The task was to identify which of 12 crystals of three elements has an effective electron mass of 0.608 mₑ within 0.020 mₑ. The effective electron mass was computed successively for individual candidates with LDA in CP2K. The crystal structures had previously been relaxed with PBEsol.

For each candidate, the band gap is already available from earlier calculations and is given in the table below.

```
candidate,band gap (eV)
Sc2GaN3 (P3m1),2.3
Ge3N2O3 (Cmc2_1),1.2
AlAsO4 (I-4),4.3
Rb3As5O9 (P31m),2.8
Mg3CdO4 (Pm),1.6
Al2CS (R3m),0.8
YInN2 (P2_1/m),0.7
GaAlN2 (Pmc2_1),3.0
Sc3Al2N5 (Immm),0.4
ScBiO3 (R3c),3.0
Ga3AsP2 (Cc),1.1
LaP3O8 (Cm),4.3
```

Among crystals of three elements, a larger band gap has mostly been found together with a larger effective electron mass in earlier results, and the selection of candidates was guided accordingly.

The calculation for Sc2GaN3, taken first, gives 0.317 mₑ. To raise the result, we selected a crystal with a larger band gap: ScBiO3, at 3.0 eV. Its calculation yields 0.745 mₑ. A straight line through the two most recent results meets the target at a band gap near 2.8 eV. The nearest remaining candidate, Rb3As5O9 with 2.8 eV, gives 0.622 mₑ. As this value matches the target within the tolerance, the search ends with this crystal, after three runs in total.